**Setting the mean nearest-neighbour distance of Cs2SnCl6 (Fm-3m) by thickness of a film with (100) faces**

For Cs2SnCl6 (Fm-3m), we look for the thickness of a film with (100) faces that brings the mean nearest-neighbour distance to 2.714 Å, to within 0.002 Å, using PBE calculations in VASP 6.6.1. For this, the options are 3.8, 7.6, 11.4 and 15.2 Å, with nothing outside that list.

We start at 7.6 Å, which gives 2.721 Å.
That is above the target, and a single run does not show which way to move, so a second run is made at 15.2 Å. It gives 2.744 Å.
That step went the wrong way. At 3.8 Å, on the other side, the result is 2.714 Å.
That is within tolerance of the target, so the search stops here after three runs.

Below is a summary of all runs, in the same order in which they were carried out.

| thickness (Å) | mean nearest-neighbour distance (Å) |
|---|---|
| 7.6 | 2.721 |
| 15.2 | 2.744 |
| 3.8 | 2.714 |